The target is a volume per atom of 12.537 Å³ for Ti2GeC (P6_3/mmc), within 0.040 Å³. The setting to vary is pressure. Each run uses MACE-MPA-0 in MACE. The settings at which a calculation may be performed are restricted to 0, 3, 6, 9 and 12 GPa.

The first result is 13.374 Å³. It comes from the run at 0 GPa. So far the result was too high. It is known that pressure lowers the volume per atom. That pointed to 3 GPa as the next setting. The run gave 13.114 Å³. The last two runs give a straight line. That line hits the target at roughly 9.7 GPa. So the next run is at 9 GPa. It yields 12.694 Å³. A straight line through the last two runs reaches the target at about 11.2 GPa. The nearest available setting is 12 GPa. It gives 12.513 Å³. This is within the tolerance. The search ends here.